The question is at which pressure the density of Os (hcp) reaches 23.30 g/cm³, within 0.08 g/cm³. It is answered by PBE calculations in the unnamed code. No settings other than -2, -1, 0, 0.9, 2.1, 4.5, 9, 22.5 and 30 GPa are accessible for the runs.

The first run is made at 0 GPa, and 22.13 g/cm³ is obtained. Because pressure raises the density, a value that is too low indicates on which side the next setting should lie. The setting 4.5 GPa was taken and yielded 22.37 g/cm³.

The last two runs are joined by a straight line, which meets the target at about 21.94 GPa. The nearest setting, 22.5 GPa, gives 23.27 g/cm³. With this, the target of 23.30 g/cm³ is met within the tolerance, and the search is ended.